Finding among crystals of three elements a crystal with a target elastic constant C33

The exercise asked which of 13 crystals of three elements had an elastic constant C33 of 45.99 GPa, within 2.00 GPa. The elastic constant C33 was calculated with PBE+D3(BJ) in VASP, one candidate at a time.

Earlier calculations had given the volume per atom for every candidate. These values are collected in the following table.

| candidate | volume per atom (Å³) |
|---|---|
| Zn3Te2Se (P3m1) | 26.3 |
| Y2Te2S (R-3m) | 28.9 |
| BiClO (P4/nmm) | 18.6 |
| MoAsF (R3m) | 16.0 |
| ZrSnTe4 (P-3m1) | 29.9 |
| WMoTe4 (P-6m2) | 24.2 |
| NaInI4 (P3m1) | 34.7 |
| GaIn3S4 (P3m1) | 25.1 |
| BiSbI6 (P312) | 41.4 |
| ScInSe3 (P3m1) | 26.2 |
| K3HI2 (P4/mmm) | 41.6 |
| ZrTiS4 (P-3m1) | 19.9 |
| Ca2I3Br (P3m1) | 37.5 |

For crystals of three elements, earlier results indicated that a larger volume per atom mostly went with a lower elastic constant C33. We used this to choose among the candidates.

1. A first run was made for ZrTiS4, giving 50.92 GPa.
2. The last value exceeded the target, so WMoTe4, with its larger volume per atom of 24.2 Å³, was calculated next, giving 69.48 GPa.
3. The calculation for WMoTe4 moved the result away from the target. The rule of thumb had not held here, so volume per atom could not be the whole story, and we went on. Since the last result was too high, a candidate with a larger volume per atom was taken. For NaInI4 (34.7 Å³), 31.14 GPa was obtained.
4. The linear estimate from the last two runs was a volume per atom of about 30.6 Å³. Among the crystals left, ZrSnTe4, at 29.9 Å³, was nearest, and its calculation gave 45.74 GPa.

With the value inside the tolerance around the target of 45.99 GPa, this crystal was the answer, found after four runs.